Among 14 crystals of four elements, the aim was an effective electron mass of 0.25 mₑ to within 0.03 mₑ. Each candidate was calculated in turn with WC in GPAW 26.7.0. All structures had first been relaxed with PBEsol.

The band gap of each candidate was known from earlier calculations:

```
candidate,structure,band gap (eV)
Al2GaSbP2,I-4m2,0.9
SiGeSn2O8,Cmmm,1.4
VPb2AsO6,Amm2,1.1
ZrHfSiO6,P1,4.9
Pb3TeSeS,P3m1,0.4
ZnCd2Te2Se,I-4m2,0.6
AlGa2InO6,R3,2.6
Mg2SiGeO6,Cc,3.3
Ba2CaWO6,I4/m,2.9
CaSnPbCl6,P312,2.9
HfZnCu2Se4,I-4,1.0
Ba2TiSnO6,Amm2,2.2
Pb4Te2SeS,Cm,0.9
NaYSO,Pmm2,1.9
```

For crystals of four elements, a larger band gap had mostly come with a larger effective electron mass in earlier results, so the search followed that trend. The first candidate was CaSnPbCl6, with an effective electron mass of 0.79 mₑ. Since the result was too high, we chose SiGeSn2O8, with a smaller band gap of 1.4 eV. It gave 0.23 mₑ. That matched the target of 0.25 mₑ, so the search stopped after two runs.